PBE calculations in VASP 6.6.1 are used to find the pressure at which RuO2 (rutile) has a density of 7.005 g/cm³, to within 0.008 g/cm³. Only the settings 0, 1.5, 3 and 6 GPa are open for runs.

Starting at 0 GPa, the result is 6.919 g/cm³.

So far the result is too low. Because pressure raises the density, the search moves to 1.5 GPa. The result there is 6.960 g/cm³.

The last two points put the target near 3.1 GPa on a straight line. Run at 3 GPa, the nearest available, gives 7.000 g/cm³.

That lies close enough to the target of 7.005 g/cm³, and the search stops here after three runs.